Out of 12 crystals of three elements, we look for a crystal whose band gap comes to 1.8 eV, allowing 0.2 eV. Its band gap is computed candidate by candidate with G0W0@r2SCAN in VASP. It should be kept in mind that the geometries come from a prior relaxation with r2SCAN.

Below, the candidates are listed together with their mean atomic mass, which is already known.

| candidate | structure | mean atomic mass (u) |
|---|---|---|
| LiGaSe2 | I-42d | 59 |
| Ca2CdO3 | P-3m1 | 40 |
| TiNiGe | half-Heusler | 60 |
| ZnCd5Te6 | P31m | 116 |
| ZnCd3S4 | I-42m | 66 |
| InAgS2 | I-42d | 72 |
| TiSi3O8 | Cmmm | 22 |
| NbTlPt | half-Heusler | 164 |
| AlGa2P3 | I-4m2 | 43 |
| TiSi2C3 | P3m1 | 23 |
| Ge4PbO9 | C2 | 46 |
| MgCN2 | R-3m | 16 |

The choice of candidates is guided by what earlier results show for crystals of three elements, namely that those with a higher mean atomic mass mostly have a smaller band gap.

The search begins with NbTlPt, which yields 1.2 eV.

Since the value lies below the target, we turn to a crystal with a lower mean atomic mass, namely ZnCd5Te6 with 116 u, and obtain 1.8 eV.

This is within the tolerance around the target of 1.8 eV, so the crystal sought has been found.